Question: which of 14 crystals that contain tin has a minimum direct gap of 3.461 eV, within 0.200 eV? The minimum direct gap is calculated with HSE06@PBE in GPAW, one candidate at a time. Before these calculations, each structure was relaxed with PBE. Known beforehand is the mean atomic mass of every candidate:

\begin{tabular}{lr}
\hline
candidate & mean atomic mass (u) \\
\hline
HfSiSnO6 (P2) & 46.8 \\
Mg2SiSnO6 (Cm) & 29.1 \\
Rb2Sn2O3 (R-3m) & 65.2 \\
SrSnS3 (R3m) & 60.5 \\
HfSnO4 (P-42\_1m) & 60.2 \\
BaZrHfSnO6 (R3m) & 62.2 \\
SiGe2SnO8 (C2) & 35.0 \\
Sr2ZrSnO6 (Pmna) & 48.1 \\
SrSn2PbO6 (Pmm2) & 62.8 \\
SnPb2O4 (I4/mmm) & 85.3 \\
NbGaSn2O6 (P4/mmm) & 49.6 \\
KYSn2O6 (P4/mmm) & 46.1 \\
SnCO4 (I-4) & 32.5 \\
SnPb2SeS2 (P3m1) & 112.7 \\
\hline
\end{tabular}

The choice uses a trend from earlier results for crystals that contain tin: where the mean atomic mass is higher, the minimum direct gap is mostly smaller.

For NbGaSn2O6, the first candidate, the minimum direct gap is 2.350 eV.

To raise the result, the next crystal has a lower mean atomic mass: SnCO4, 32.5 u, giving 4.871 eV.

By a straight line through the last two points, the target lies near a mean atomic mass of 42.1 u. KYSn2O6, with 46.1 u, comes closest and gives 3.511 eV.

This matches the target of 3.461 eV, so this crystal is the one sought. The search ends after three runs.